Which of 10 crystals of space group Pm-3m has a mean nearest-neighbour distance of 2.0617 Å, within 0.0200 Å? I calculated the mean nearest-neighbour distance with LDA in GPAW 26.7.0, one candidate at a time. The known mean atomic mass of the candidates is as follows.

```
candidate	mean atomic mass (u)
NbSe	85.9
Sc3TlB	70.0
Sn	118.7
LaSc3P4	49.7
Sc3TlC	70.3
ScRh3B	72.9
Hf3NbC4	84.6
MgZn3O4	35.6
Mn3InC	58.3
Al3RhN	39.6
```

Among crystals of space group Pm-3m, earlier results show that those with a higher mean atomic mass mostly have a larger mean nearest-neighbour distance. I used this to guide the choice. The first candidate is ScRh3B, and its mean nearest-neighbour distance comes out as 2.1894 Å. The result lies above the target, so the next candidate was Mn3InC, with a lower mean atomic mass of 58.3 u. Its result is 2.0684 Å. This crystal meets the target of 2.0617 Å, and I ended the search here.